## Biaxial strain in the (001) plane needed for a given strain normal to the plane in Li6BrClO2 (P4/mmm)

At what biaxial strain in the (001) plane does the strain normal to the plane of Li6BrClO2 (P4/mmm) come to 0.7 %, within a tolerance of 0.1 %? Calculations with PBEsol in the unnamed code are used to find out. For this question the available runs cover -2, -1, +1 and +2 % only.

A first calculation at +1 % returns -0.7 %. Given that a crystal that is stretched in a plane usually gets thinner across it, a result that is too low calls for a move toward -2 %. The run there gives 1.5 %. A linear estimate from the last two results puts the target near -0.9 %, so the next run is at -1 %, the closest setting available, and gives 0.7 %. The result lies within the allowed deviation from the target, so the search ends after three runs.